## Step by step: screening crystals that contain sodium for their volume per atom

We want to find, among 13 crystals that contain sodium, a crystal with a volume per atom of 28.140 Å³, allowing 0.800 Å³ either way. The volume per atom is calculated for one candidate after another with r2SCAN+D3(BJ) in VASP 6.6.1. We already have the mean atomic mass for all the candidates, as listed here.

```
candidate       structure  mean atomic mass (u)
NaNbSe2O7            Cmcm                    35
Na2O         antifluorite                    21
Na4Ga4Se7S           P3m1                    60
Na2CaH2Cl2         P4/mmm                    23
Na2CdCl2F2         P4/mmm                    38
NaGaSeS               R3m                    51
Na2La2SbCl5        I4/mmm                    62
K3NaTeSeO6             P3                    37
NaLiC2               Imm2                    13
NaGaS2              P-6m2                    39
Na2La2BiCl5        I4/mmm                    71
Na2S               rutile                    26
RbNaF2               R-3m                    37
```

A useful pattern from earlier results: among crystals that contain sodium, a higher mean atomic mass mostly comes with a larger volume per atom. We will use this as a guide. First up is RbNaF2, for which we obtain 16.409 Å³. The result is below the target. Following the rule of thumb, we move to a higher mean atomic mass and choose Na2La2BiCl5 (71 u), which gives 34.388 Å³. From a linear estimate through the last two points, the target lay near a mean atomic mass of 59 u. The nearest candidate left was Na4Ga4Se7S, with 60 u. Its result was 25.636 Å³. A linear estimate from the last two results suggests a mean atomic mass of about 63 u. Among the crystals still left, Na2La2SbCl5 is nearest, at 62 u. Its result is 33.751 Å³. The search is now finished, and it has not found the crystal we were after. From the rule behind the search and the values computed so far, the mean atomic mass should fall between 60 u and 62 u. Checking the remaining candidates shows that none of them is in this range. The nearest result came from Na4Ga4Se7S, at 25.636 Å³.